Which share of Ca replaced by Mg gives CaCN2 (R-3m) the linear thermal expansion coefficient at 300 K I want

At which share of Ca replaced by Mg does the linear thermal expansion coefficient at 300 K of CaCN2 (R-3m) reach 10.81 ×10⁻⁶/K, within 0.04 ×10⁻⁶/K? I answered this with PBEsol calculations in VASP. Runs are possible at 0, 33.3, 66.7 and 100 % and at no other settings.

First run: 66.7 %, result 10.72 ×10⁻⁶/K. The value is below the target. To see which direction raises it, I ran 0 % next and got 9.29 ×10⁻⁶/K.

I reversed direction and ran 100 %, which gives 10.82 ×10⁻⁶/K. That is close enough to 10.81 ×10⁻⁶/K, so I ended the search here.